Target: a formation energy of -0.204 eV/atom, within 0.030 eV/atom, from a pool of 10 crystals that contain tungsten. Each run covers one candidate, using r2SCAN+D3(BJ) in VASP.

Earlier calculations give the volume per atom of each candidate, listed below.

\begin{tabular}{lrr}
\hline
candidate & structure & volume per atom (Å³) \\
\hline
TaNbW2Se3S5 & Pm & 19.7 \\
WSeS & P3m1 & 19.2 \\
WMo3Se2S6 & Cm & 18.5 \\
NbWTe4 & Cm & 26.0 \\
WMoSe2S2 & P-6m2 & 19.2 \\
Nb2W2TeSe2S5 & Pm & 20.4 \\
ReWTe2S2 & P-6m2 & 21.6 \\
TaW2MoSe8 & Pmm2 & 20.9 \\
WMoSe4 & Pmma & 20.5 \\
W3MoTe4S4 & P3m1 & 21.2 \\
\hline
\end{tabular}

Among crystals that contain tungsten, a larger volume per atom has mostly gone with a higher formation energy in earlier results, and the search uses this as a guide. Starting from WSeS, the calculated formation energy is -0.787 eV/atom. Below target, so we choose a larger volume per atom. ReWTe2S2 (21.6 Å³) gives -0.203 eV/atom. The search is therefore over: this crystal meets -0.204 eV/atom.